# Finding the share of Li replaced by Na that gives Li2Se (antifluorite) a set bulk modulus

We calculate the bulk modulus of Li2Se (antifluorite) with PBEsol in VASP 6.6.1 at several values of the share of Li replaced by Na until it equals 24.84 GPa within 0.50 GPa. The search is restricted to the settings 0, 12.5, 50, 87.5 and 100 %.

The run at 0 % comes out at 35.36 GPa. With the extreme setting the value is too high, which leaves settings on one side only. 12.5 % comes next and gives 33.58 GPa. A straight line through the last two runs reaches the target near 74 %. The nearest available setting, 87.5 %, gives 26.21 GPa. Right direction, not far enough, so 100 % is next: 25.07 GPa. The target of 24.84 GPa is met within the tolerance, and the search stops here.